At which biaxial strain in the (0001) plane does the band gap of In2SeS (P-6m2) come to 0.46 eV, within 0.02 eV? Calculations with LDA in VASP 6.6.1 answer this. All calculations start from structures that had already been relaxed with PBE+D3(BJ). Runs are available only at the following settings: -1.6, -0.8, 0 and +0.8 %.

The first calculation is done at 0 % and comes out at 0.33 eV.
That is too low. One run does not show which way to go, so a second run follows at -0.8 %. It gives 0.47 eV.
This result is close enough to the target of 0.46 eV, and the search stops after two runs.
To hit 0.46 eV exactly, interpolation between the runs gives a setting of about -0.743 %.